Which pressure yields the wanted mean nearest-neighbour distance for B8AsPN6 (Pmm2)

The mean nearest-neighbour distance of B8AsPN6 (Pmm2) should come to 1.505 Å, within 0.001 Å. The pressure that achieves this is sought with PET-MAD-S 1.6+D3(BJ) in UPET. At 0, 1.5, 3 and 4.5 GPa a run is possible, and at no other setting.

Starting at 0 GPa yields 1.514 Å.

The value so far is too high. Since pressure usually brings the atoms closer together, the next setting is 3 GPa. It gives 1.508 Å.

By a linear estimate, the target lies near 4.5 GPa. The next run uses the nearest setting, 4.5 GPa, and returns 1.505 Å.

This lies within the tolerance. Done in three runs.